**The density across crystals that contain nitrogen: looking for a given value**

Which of 12 crystals that contain nitrogen has a density of 6.547 g/cm³, within 0.100 g/cm³? To find out, I calculated the density for one candidate at a time. I used revPBE in GPAW 26.7.0. Each candidate has a known mean atomic mass. These values are given below.

| candidate | mean atomic mass (u) |
|---|---|
| Ga3AlN4 (P3m1) | 37 |
| GaAlN2 (P3m1) | 31 |
| ZnSiN2 (R3m) | 30 |
| ScAlGaN3 (Imm2) | 31 |
| Al3InN4 (Cmmm) | 31 |
| Sn3N4 (Fd-3m) | 59 |
| Sc2AlInN4 (Cmmm) | 36 |
| InAlN2 (R-3m) | 42 |
| NbN (rock salt) | 53 |
| InBN2 (P3m1) | 38 |
| Hf4CN3 (Pm-3m) | 96 |
| GaN (zinc blende) | 42 |

Among crystals that contain nitrogen, a higher mean atomic mass mostly goes with a higher density. This is known from earlier results. It helps us choose the next candidate.

The search begins with Ga3AlN4. Its density is 5.069 g/cm³.

The result falls short of the target. The next crystal needs a higher mean atomic mass. NbN fits this with 53 u. Its result is 8.198 g/cm³.

The value lies above the target. A crystal with a lower mean atomic mass is therefore next. This is InAlN2, at 42 u. The result is 6.489 g/cm³.

The result lies within the tolerance. This crystal is the answer, found after three runs.